Which strain along [001] under uniaxial stress gives TaNbSe5 (Cm) a uniaxial stress of −0.36 GPa, within 0.06 GPa? To find out, we calculate the uniaxial stress with PBE in GPAW 26.7.0 at several settings. The choice is restricted to -3, -1.5, +1.5 and +3 %, since these are the only settings at which a run can be made.

Our first calculation is made at −3 %. It gives −0.73 GPa. So far the value is too low. Physics gives a clear hint here: more stretching needs more tensile stress. Following that hint, we move to +1.5 % and obtain 0.25 GPa. The last two points, joined by a straight line, reach the target at about −1.3 %. At −1.5 %, the nearest setting, the result is −0.33 GPa. That is close enough to the target of −0.36 GPa, so we stop.